To find the crystal among 10 crystals of space group I4_1/amd whose volume per atom is 14.89 Å³, within 0.40 Å³, the candidates were calculated one by one with VASP at the LDA level.

Each candidate is listed below together with its mean atomic mass, which was known in advance.

| candidate | mean atomic mass (u) |
|---|---|
| PtS2 | 86.4 |
| Au | 197.0 |
| Si | 28.1 |
| HfSiO4 | 45.1 |
| As2Te | 92.5 |
| PbO2 | 79.7 |
| LaSi2 | 65.0 |
| As2Se | 76.3 |
| ZrSiO4 | 30.6 |
| Ir | 192.2 |

Previous results for crystals of space group I4_1/amd reveal a tendency for a higher mean atomic mass to accompany a larger volume per atom, and the candidates were chosen with this in mind.

Starting with LaSi2, the volume per atom comes out as 20.59 Å³. Because the last result is too high, Si was taken next, as its mean atomic mass of 28.1 u is lower, and the calculation gives 14.80 Å³. This is close enough to the target of 14.89 Å³, so this crystal is the one that was sought, found after two runs.